Which of 11 films with (101) faces has a work function of 5.3 eV, within 0.1 eV? The work function is calculated for one candidate at a time with PBEsol in Quantum ESPRESSO 7.5.

The table below lists the mean nearest-neighbour distance of the candidates, as obtained in earlier calculations.

| candidate | crystal structure | film | mean nearest-neighbour distance (Å) |
|---|---|---|---|
| Co2B(101) | I4/mcm | 7.9 Å | 2.0498 |
| CuO(101) | P4_2/mmc | 7.6 Å | 1.8547 |
| BaRu2As2(101) | I4/mmm | 11.8 Å | 2.5920 |
| Hg(101) | I4/mmm | 12.5 Å | 3.1547 |
| TlNi2Se2(101) | I4/mmm | 11.0 Å | 2.4171 |
| Ni2B(101) | I4/mcm | 8.0 Å | 2.0359 |
| BaCo2As2(101) | I4/mmm | 3.7 Å | 2.4653 |
| Zr2Si(101) | I4/mcm | 8.2 Å | 2.7080 |
| Fe2B(101) | I4/mcm | 8.0 Å | 2.0631 |
| Pt2Si(101) | I4/mmm | 9.8 Å | 2.3916 |
| RhPb2(101) | I4/mcm | 4.4 Å | 2.7362 |

Among films with (101) faces, a larger mean nearest-neighbour distance has mostly gone together with a smaller work function in earlier results, and the choice of candidates is guided by this.

1. A first calculation for RhPb2(101) yields 4.2 eV.
2. The value falls short of the target, so we turn to a smaller mean nearest-neighbour distance and calculate Ni2B(101) (2.0359 Å), which yields 5.0 eV.
3. The result lies below the target. Moving to a smaller mean nearest-neighbour distance, we calculate CuO(101) (mean nearest-neighbour distance 1.8547 Å) and find 5.4 eV.

The search thus ends with this crystal, which meets the target within the tolerance.